We want to know at which pressure the density of MgNi3C (Pm-3m) comes to 6.43 g/cm³, give or take 0.02 g/cm³. The calculations were done with PBE in SIESTA. Keep in mind that we can run it at 0, 3, 6 and 12 GPa, and at no other setting.

Starting at 0 GPa, the result was 6.32 g/cm³. The value so far is too low. Since pressure raises the density, the next setting belongs on the side that corrects this, so I tried 6 GPa, which gives 6.53 g/cm³.

The linear estimate from the two latest runs is about 3.1 GPa. At 3 GPa, the nearest setting available, the result was 6.44 g/cm³. That meets the target within the tolerance, so there was no need to go further. In all, the search used three runs.